The target is a density of 5.26 g/cm³ for ZnCdTeSe (P3m1), within 0.01 g/cm³. I varied the biaxial strain in the (11-20) plane and calculated each setting with PBE in VASP 6.6.1. I can only run it at 0, +0.75, +1.5 and +2.25 %.

I started at +2.25 %. That gives 5.24 g/cm³. The current value is too low. The relevant fact here is that stretching a crystal usually lowers its density. Following it, the next setting is +0.75 %. That run gives 5.33 g/cm³. The results at +0.75 % and +2.25 % bracket the target. The next run was at +1.5 %, in between, and gives 5.29 g/cm³. No setting meets the tolerance. +1.5 % and +2.25 % are neighbours, and the target of 5.26 g/cm³ falls between their results. Both miss it by too much. The nearest is +2.25 % at 5.24 g/cm³. Interpolating linearly, the target would be reached near +1.95 %.